Using PBE in VASP, I searched for the volume per atom at which the calculated pressure of F (bcc) equals −3.5 GPa to within 0.6 GPa. Calculations can be carried out only at the following settings: 6.975, 8.015, 10.15, 10.284 and 10.687 Å³.

The first run, at 8.015 Å³, gave 22.0 GPa.

The value obtained so far was too high. Since a smaller volume means a higher pressure, I chose 10.15 Å³ as the next setting, which gave −0.7 GPa.

From a linear estimate through the last two points, the target should lie at roughly 10.41 Å³. I chose 10.284 Å³ as the nearest available setting, which gave −1.6 GPa.

A linear estimate from the last two runs places the target near 10.57 Å³. I therefore ran at 10.687 Å³, the closest setting available, and obtained −3.2 GPa.

With this value inside the tolerance, I stopped the search after four runs in total.